The question is which share of Se replaced by S brings the refractive index of BeSe (zinc blende) to 2.36, within 0.01. Calculations with PBEsol in VASP answer it. The available settings are 0, 25, 50, 75 and 100 %. No others can be run.

Run one is at 50 %. It gives 2.40.

The result lies above the target. With one point, the trend is unknown. The next run, at 100 %, gives 2.32.

The linear estimate from the last two runs is about 75 %. The closest setting on offer is 75 %. The result is 2.36.

This matches the target within the tolerance. The search ends here.

The runs are collected below. They are listed in the order they were carried out.

| share replaced (%) | long-wavelength refractive index |
|---|---|
| 50 | 2.40 |
| 100 | 2.32 |
| 75 | 2.36 |